We want to find the biaxial strain in the (100) plane at which the mean nearest-neighbour distance of Zn5CdO6 (Cm) reaches 1.9863 Å, within 0.0009 Å. To answer this, we run PET-OMAD-S calculations in UPET. For this question, results are available only for -1.2, 0, +1.2 and +2.4 %.

Our starting point is 0 %. There the result is 1.9799 Å. We know that stretching a crystal usually moves its atoms apart. With the current value too low, this points to +2.4 % as the next setting, and the run there gives 1.9917 Å.

A straight line through the last two runs reaches the target at about +1.3 %. The nearest setting available is +1.2 %, which gives 1.9865 Å. That lies close enough to the target of 1.9863 Å, and the search is complete after three runs.